We look for the pressure that brings the density of SiGeSn2 (R3m) to 5.148 g/cm³, allowing a deviation of 0.009 g/cm³. Each run uses PET-OMAD-S in UPET. Only the settings 0, 0.5, 1 and 1.5 GPa are available for the runs, so the answer has to be one of these.

We start at 0 GPa. The result is 5.076 g/cm³. It is known that pressure raises the density. Since the value so far is too low, this points the search toward 0.5 GPa, and that setting gives 5.123 g/cm³. The linear estimate from the last two runs is about 0.77 GPa. The closest setting we can use is 1 GPa, and there the result is 5.168 g/cm³. Since 0.5 GPa and 1 GPa are neighbouring settings whose results enclose the target of 5.148 g/cm³, and neither result falls within the tolerance, no available setting meets the target. We report 1 GPa, which comes closest with 5.168 g/cm³. A straight line between the two results puts the target at about 0.78 GPa.